Calculations with revPBE in PySCF are used to locate the strain along [001] under uniaxial stress at which LiGaO2 (P4/mmm) has a minimum direct gap of 1.28 eV, within 0.02 eV. Before these calculations, all structures were relaxed with PBE. Calculations are available only at -3, -2, -1 and 0 %.

The search starts at 0 %, where the result is 0.84 eV. A value that is too low at the extreme setting of the range leaves only one direction open. The search continued with −2 % and obtained 1.13 eV. From a linear estimate through the last two points, the target lies at about −3.0 %. The next run therefore uses −3 % and gives 1.28 eV. The value falls within the tolerance, which ends the search after three runs.